At which strain along [001] under uniaxial stress does the minimum direct gap of Zn5Se2S3 (Cm) hit 3.124 eV, within 0.010 eV? We find out by running mBJ calculations in VASP 6.6.1. Structural relaxation was done separately and earlier, with r2SCAN. For this study, runs are limited to 0, +1, +2 and +3 %, with nothing in between.

The first run, at +2 %, gives 3.095 eV. Since the result is too low and a single run gives no direction, we add a run at 0 %, which gives 3.215 eV. The runs at 0 % and +2 % fall on either side of the target. A run at +1 %, between the two, gives 3.157 eV. The search ends without a match. +1 % and +2 % are neighbouring settings whose results bracket 3.124 eV, yet both miss the tolerance. Best available: +2 %, with 3.095 eV. Interpolating linearly between them gives about +1.5 %.